Which of the crystals that contain fluorine has the minimum direct gap we need

The question was which of 8 crystals that contain fluorine has a minimum direct gap of 9.1 eV, to within 0.1 eV. I calculated the minimum direct gap for one candidate at a time with TPSS in Quantum ESPRESSO. I should mention that the crystal structures were relaxed beforehand with PBE, not with the method used here. For guidance, the table below gives the known mean atomic mass of each candidate.

| candidate | mean atomic mass (u) |
|---|---|
| MgZnF4 (Cmmm) | 28 |
| CsCaF3 (cubic perovskite) | 46 |
| NaF (rock salt) | 21 |
| Ba2MgF6 (P-3m1) | 46 |
| CaMgF4 (Cmmm) | 23 |
| LiF (rock salt) | 13 |
| Ca2MgF6 (P-3m1) | 24 |
| BaBrF (P4/nmm) | 79 |

Among crystals that contain fluorine, a higher mean atomic mass usually goes with a smaller minimum direct gap, at least in earlier results. That steered which candidates I picked. The first candidate was BaBrF, with a minimum direct gap of 5.0 eV. Since the result is below the target, I picked LiF, whose mean atomic mass is lower, at 13 u. It came out at 9.2 eV. So this is the crystal in question, and the search ended after two runs.